The question is at which biaxial strain in the (100) plane the mean nearest-neighbour distance of P2Se5 (Fdd2) reaches 2.1772 Å, within 0.0004 Å. We answer it with PBEsol calculations in GPAW. The set of possible runs is limited to -2.4, -1.2, 0, +1.2 and +2.4 %.

So first we try +2.4 %. That gives 2.1687 Å.

So the opening run was at the edge of the range, and it gave too low a value. There is no room to go further out, which means every remaining candidate is on one side. We take +1.2 % next and get 2.1690 Å.

Right direction, not far enough. So we continue to 0 % and get 2.1708 Å.

The last step helped but didn't get us there, so we push on to -2.4 %, which gives 2.1772 Å.

That meets the target of 2.1772 Å within the tolerance. The search took four runs in total.